Calculations with SevenNet-l3i5 in SevenNet 0.13.0, one candidate at a time, look for a bulk modulus of 42 GPa within 4 GPa among 14 crystals that contain cadmium.

From previous calculations, the candidates have the following mean nearest-neighbour distances:

| candidate | structure | mean nearest-neighbour distance (Å) |
|---|---|---|
| CdSnO3 | R32 | 2.14 |
| Mg2Zn2CdO5 | R3m | 2.01 |
| MgCd2Hg3Se6 | P3m1 | 2.68 |
| Zn2CdNiO4 | Cm | 2.03 |
| Mg2Cd3Te4Se | Cm | 2.76 |
| MgZn2CdSn2O8 | C2/m | 2.05 |
| MgCd5Se3S3 | P3m1 | 2.59 |
| GaCdSbSe | R3m | 2.60 |
| RbKCd2F6 | Fm-3m | 2.43 |
| In2CdSnO6 | P-6m2 | 2.10 |
| Zn2Cd2Se3S | Pm | 2.48 |
| Cd5SeS4 | C2/m | 2.71 |
| TiCd2SiO6 | P4/mmm | 1.98 |
| GaInCdSe4 | I-4 | 2.52 |

For crystals that contain cadmium, earlier results link a larger mean nearest-neighbour distance mostly to a lower bulk modulus. The choice of candidates follows this. Starting with Zn2CdNiO4: bulk modulus 95 GPa. Above the target, so a larger mean nearest-neighbour distance is tried next. RbKCd2F6, at 2.43 Å, gives 56 GPa. Linear estimate for mean nearest-neighbour distance: about 2.57 Å. Next MgCd5Se3S3, the nearest remaining at 2.59 Å: 49 GPa. The last two results, joined linearly, point to a mean nearest-neighbour distance of about 2.75 Å. Of those left, Mg2Cd3Te4Se is closest (2.76 Å). Result 35 GPa. A straight line through the last two results gives a mean nearest-neighbour distance of about 2.67 Å. The nearest candidate left, MgCd2Hg3Se6 with 2.68 Å, gives 43 GPa. Close enough to 42 GPa, so this is the crystal sought.